Find, among 11 crystals that contain bismuth, one with an elastic constant C33 of 210.59 GPa within 10.00 GPa. Each candidate is calculated in turn with PET-OMAD-S in UPET 0.3.1. From earlier calculations, the candidates have the following values of volume per atom.

| candidate | structure | volume per atom (Å³) |
|---|---|---|
| TlBiTeSe | R3m | 31.05 |
| SrAl2Bi2 | P6_3/mmc | 31.47 |
| Ga2InBiSb2 | P3m1 | 31.57 |
| CaLaBi | I4/mmm | 32.76 |
| ScAl2BiN4 | R-3m | 10.90 |
| B6Bi | R-3m | 10.58 |
| AlIn2BiP2 | P3m1 | 26.94 |
| CdSnBiP | R3m | 30.63 |
| ZnBi2S4 | I-42d | 25.35 |
| Ga3BiN2 | I-4m2 | 16.81 |
| BiVO4 | P4/nbm | 12.47 |

For crystals that contain bismuth, earlier results show that those with a larger volume per atom mostly have a lower elastic constant C33, so the choice follows volume per atom.

Candidate 1 is AlIn2BiP2, which gives 100.28 GPa.

Since the value is too low, Ga3BiN2 follows, its volume per atom being smaller at 16.81 Å³. It yields 162.70 GPa.

Too low, so the next pick has a smaller volume per atom: BiVO4, 12.47 Å³, giving 210.28 GPa.

This crystal meets the tolerance and ends the search.